Target effective hole mass across crystals of four elements

Target: an effective hole mass of 1.57 mₑ, within 0.06 mₑ. Candidates: 15 crystals of four elements. Method: PBE+D3(BJ) in VASP, one candidate per run.

The table lists the minimum direct gap for each candidate, taken from earlier calculations.

```
candidate    structure  minimum direct gap (eV)
MgPbBr2Cl2          Cm                     3.69
AlAgBr2Cl2          Cm                     2.56
MgZn2CdTe4       P-4m2                     1.25
Sc3InSe3S3         R3m                     1.66
Bi3SbTe3Se3         Pm                     0.34
AlGaIn2O6           R3                     2.24
Ga2In6Se5S3       P3m1                     0.46
WMoTeSe3          C2/m                     1.01
WMo2Se2S4           Cm                     1.37
LiAuICl           Pmm2                     1.30
K4SrSe2F2       P4/mmm                     1.31
W2Mo2TeS7         P3m1                     1.12
Ga7InSe7S         P3m1                     0.77
AlAsSe2S2          P-4                     1.19
AlGa2InSe4        P3m1                     0.86
```

Among crystals of four elements, earlier results link a larger minimum direct gap to a larger effective hole mass in most cases. The search uses this.

The first candidate is AlGa2InSe4, with an effective hole mass of 0.28 mₑ. The value falls short of the target, which points to a larger minimum direct gap. AlAgBr2Cl2, with 2.56 eV, gives 1.55 mₑ. With this result, the crystal sought is found after two runs.